Calculations with PET-MAD-S 1.6 in UPET 0.3.1 serve to find the biaxial strain in the (0001) plane at which the density of MnBe2 (P6_3/mmc) equals 5.028 g/cm³ within 0.009 g/cm³. Runs could be performed at -0.8, 0, +0.8 and +1.6 % and at no other settings.

The initial run at 0 % yields 4.956 g/cm³.

It is known that stretching a crystal usually lowers its density. As the current value is too low, the next run uses −0.8 % and gives 5.022 g/cm³. With this value inside the tolerance, no further runs are needed.